# KLaBrN (R3m): setting the volume per atom with the biaxial strain in the (11-20) plane

The question here is at which biaxial strain in the (11-20) plane the volume per atom of KLaBrN (R3m) reaches 24.693 Å³, within 0.040 Å³. We answer it with PBEsol calculations in VASP. The available settings are limited to -0.8, 0, +0.8 and +1.6 %.

We start at +1.6 % and get 25.199 Å³. Our current value is too high, and stretching a crystal usually gives it more volume. The search therefore moves to 0 %, which gives 24.697 Å³. This is close enough to the target, and no further runs are needed.